## Searching crystals that contain zirconium for a given band gap

Target: a band gap of 3.535 eV, with a tolerance of 0.200 eV, from a pool of 15 crystals that contain zirconium. We calculate candidates one by one with PBEsol in the unnamed code. For each candidate, the mean nearest-neighbour distance is already known from earlier calculations, as listed here.

```
candidate,structure,mean nearest-neighbour distance (Å)
Zr2TaGe6,C222,2.71
ZrTi2Pb3O9,Pmm2,2.02
ZrO2,I4_1/amd,2.07
ZrHfTi2O8,I-4m2,1.85
ZrHfGe2O8,C222,1.93
Ca4Zr3HfS12,Pm,2.57
Ba4ZrHf2TiO12,I4/mmm,2.20
ZrNi4As2,P4_2/mnm,2.39
ZrInNi4,F-43m,2.55
Zr2Hf2C,P4/mmm,2.45
PbZrO3,cubic perovskite,2.24
Zr3GeO8,I-42m,1.95
Zr5Sn3,P6_3/mcm,2.89
BaZrSe3,Pnma,2.76
Zr4NbN5,R-3m,2.25
```

Among crystals that contain zirconium, a larger mean nearest-neighbour distance has mostly gone with a smaller band gap in earlier results. That guides which candidate we try. First up is ZrTi2Pb3O9, which gives 2.055 eV. Too low. We move to a smaller mean nearest-neighbour distance and take ZrHfGe2O8, with 1.93 Å, which gives 3.033 eV. A linear estimate through the last two points suggests a mean nearest-neighbour distance near 1.88 Å. ZrHfTi2O8, with 1.85 Å, is the nearest candidate left, and it gives 3.528 eV. That is close enough to 3.535 eV. This crystal is the answer, and the search took three runs.